Sought: the biaxial strain in the (111) plane at which the band gap of AlN (zinc blende) reaches 4.760 eV, within 0.010 eV. This is answered by calculations with G0W0@PBEsol in VASP. Structures were relaxed beforehand with PBEsol, not with the method used here. Calculations are possible at 0, +0.75, +1.5 and +2.25 % and at no other setting.

At +2.25 %, the first result is 4.519 eV. The result from the first run, made at one end of the settings, is too low. The search is thus confined to one side, and +0.75 % follows. The value obtained is 4.683 eV. A straight line through the last two runs reaches the target at about +0.05 %. The nearest available setting, 0 %, gives 4.765 eV. This result lies within the tolerance, so no further runs are needed. Total: three runs.